Using RPBE in SIESTA, the ionisation energy of 10 films that contain silicon is calculated one candidate at a time until one lies within 0.08 eV of 4.71 eV. The crystal structures were relaxed beforehand with PBEsol.

Earlier calculations give the band gap for every candidate, as shown in the following table.

| candidate | crystal structure | film | band gap (eV) |
|---|---|---|---|
| Si3Sn(11-20) | R3m | 6.1 Å, H-capped | 1.557 |
| Sr2Si(010) | Pnma | 10.2 Å | 0.497 |
| Al4SiO8(001) | C2/m | 22.1 Å | 2.733 |
| Si3Ge2(100) | C2/m | 9.8 Å, H-capped | 1.118 |
| Si3N4(0001) | P6_3/m | 7.3 Å | 1.831 |
| Si2Ge3Sn(100) | I-4m2 | 6.1 Å, H-capped | 1.184 |
| SiO2(100) | P2_1 | 4.4 Å | 5.785 |
| ZnSiN2(11-20) | R-3m | 8.5 Å | 1.644 |
| Si2GeC(010) | Cm | 6.8 Å | 0.331 |
| SiC(10-10) | P6_3mc | 8.0 Å, H-capped | 2.847 |

For films that contain silicon, earlier results indicate that the ionisation energy is mostly higher where the band gap is larger. The choice of candidates follows this.

For the first candidate, SiO2(100), the ionisation energy comes out as 8.29 eV. The result exceeds the target. The next candidate therefore has a smaller band gap: Al4SiO8(001) (2.733 eV), which gives 6.43 eV. This lies above the target. With its smaller band gap of 1.118 eV, Si3Ge2(100) is calculated next and gives 4.48 eV. A linear estimate from the last two results places the target near a band gap of 1.308 eV. The closest remaining candidate is Si2Ge3Sn(100), at 1.184 eV, with 4.37 eV. Contrary to the rule of thumb, Si2Ge3Sn(100) lies further from the target. The band gap alone does not decide the result, and the search goes on. Being below the target, this calls for a larger band gap. Si3Sn(11-20), at 1.557 eV, gives 4.73 eV. The crystal matches the target value 4.71 eV within the tolerance, which ends the search.